### Searching among crystals that contain nitrogen for a prescribed cohesive energy

Among 15 crystals that contain nitrogen, we look for one whose cohesive energy comes to 4.868 eV/atom within 0.060 eV/atom, calculating the cohesive energy with PBEsol in VASP 6.6.1 for one candidate after another. The geometries on which these values rest were obtained earlier by relaxation with r2SCAN. The candidates are listed below together with their mean atomic mass, which is known already.

```
candidate    structure  mean atomic mass (u)
SiCN2           Pmn2_1                    17
GaN        zinc blende                    42
LiCSN              R3m                    16
Mg2SiGeN4          I-4                    26
InAlN2           P-4m2                    42
Mg2AsN3         Cmc2_1                    28
AuCSN              R3m                    64
GaN           wurtzite                    42
SiC3N4              Pm                    15
Si3CN4              Pm                    19
AlN          rock salt                    20
ZnCN2             R-3m                    26
NaPN2            I-42d                    20
AlN          NiAs type                    20
SiN               Pnnm                    21
```

Earlier results for crystals that contain nitrogen show that those with a higher mean atomic mass mostly have a lower cohesive energy. This guides the choice among the candidates.

A first calculation, for AlN (NiAs type), gives 5.835 eV/atom. Since the result exceeds the target, we turn to a higher mean atomic mass and take GaN (zinc blende), with 42 u, which gives 4.826 eV/atom. This is the crystal that was sought, and the search ends here.